Runs with PBE in the unnamed code determine at which thickness of a film with (100) faces the electron affinity of Li3PSe2S2 (P-42_1m) comes to 3.46 eV, within 0.03 eV. No settings other than 6.2, 9.2, 12.3 and 15.4 Å are available for runs.

At 9.2 Å the result is 3.89 eV. This is too high, and one run does not show which way to go. A second run at 12.3 Å gives 3.98 eV. The result moved away from the target, so 6.2 Å, on the other side, is next: 3.46 eV. The result is within the tolerance, and the search stops.